# Ionisation energy among films that contain silicon

We have 8 films that contain silicon. We want one whose ionisation energy is 6.7 eV, give or take 0.1 eV. Candidates are calculated one by one with AM05 in SIESTA. The calculations used structures already relaxed with a different method, r2SCAN.

The table shows the band gap for every candidate, taken from earlier calculations.

```
candidate          crystal structure              film  band gap (eV)
SiGeO4(001)                   P2_1/c             7.0 Å           2.91
Ti2Pt2SiGe(11-20)                R3m            10.4 Å           0.15
Y2Si2O7(010)                  P2_1/c            10.8 Å           4.36
Si2Ge3Sn(010)                   Imm2  18.2 Å, H-capped           0.58
ZnSiAsP(010)                      Cc             7.7 Å           0.78
SiO2(001)                       C2/c            10.3 Å           1.94
Si3Sn(100)                      C2/m   9.9 Å, H-capped           0.96
SiGe2(101)                  I4_1/amd   7.7 Å, H-capped           1.35
```

We use a rule from earlier results for films that contain silicon. A larger band gap usually comes with a higher ionisation energy. This guides the choice. We begin with SiGeO4(001). It gives 6.9 eV. That is too high. So we pick a crystal with a smaller band gap: SiO2(001), whose band gap is 1.94 eV. It gives 6.7 eV. That is the crystal we wanted. It took two runs.